The search covers 8 crystals with the zinc-blende structure. Target: a Young's modulus of 80 GPa, within 4 GPa. Each candidate is calculated in turn, with PET-OMAD-S+D3(BJ) in UPET.

Earlier calculations supply the mean nearest-neighbour distance for each candidate. The table below gives them.

```
candidate  mean nearest-neighbour distance (Å)
InN                                       2.15
InSb                                      2.79
CdSe                                      2.61
CdS                                       2.50
AlP                                       2.35
CuBr                                      2.39
AlN                                       1.88
InAs                                      2.61
```

Among crystals with the zinc-blende structure, a larger mean nearest-neighbour distance mostly goes with a lower Young's modulus. Earlier results show this. The choice of candidate follows it. The first candidate is CuBr. Its Young's modulus comes out at 25 GPa. That is too low. The next candidate has a smaller mean nearest-neighbour distance: InN, at 2.15 Å. It gives 136 GPa. A straight line through the last two results puts the target at a mean nearest-neighbour distance of about 2.27 Å. Of the remaining candidates, AlP comes nearest, at 2.35 Å. It gives 110 GPa. The search ends without a match. Based on the results so far and the rule that guided the search, the wanted crystal should have a mean nearest-neighbour distance between 2.35 Å and 2.39 Å. No untried candidate falls in that range. The closest result was that of AlP, at 110 GPa.